I wanted the share of Zr replaced by Hf at which ZrAlNi (P-62m) has a mean nearest-neighbour distance of 2.5495 Å, to within 0.0009 Å. To find it, I ran PBEsol in VASP. Runs are possible at 0, 33.3, 66.7 and 100 % and at no other settings.

The first run, at 0 %, gives 2.5598 Å.

The next run uses 33.3 % and gives 2.5498 Å. I chose it because the first run, made at the extreme setting, gave a result that was too high, so only settings on one side were left.

That is close enough to 2.5495 Å, so I ended the search here.